Tuning the density of Zn2SiSnO6 (R3) by adjusting the biaxial strain in the (11-20) plane

For Zn2SiSnO6 (R3), the aim is a density of 6.068 g/cm³ within 0.010 g/cm³. The biaxial strain in the (11-20) plane is varied, and each setting is calculated with r2SCAN in the unnamed plane-wave code. The calculations are restricted to the following settings: 0, +1.2, +2.4 and +3.6 %.

At 0 %, the starting point, the result is 6.334 g/cm³. Because stretching a crystal usually lowers its density, a result that is too high tells us which side of the range to try next. We therefore choose +1.2 % and obtain 6.242 g/cm³.

Drawing a straight line through the two most recent points gives roughly +3.5 % for the target. The closest setting we can use is +3.6 %, and it yields 6.066 g/cm³. This is within the tolerance, and the search ends with three runs in total.

The table below lists all runs described above, in the order in which they were made.

```
strain (%)  density (g/cm³)
0                     6.334
1.2                   6.242
3.6                   6.066
```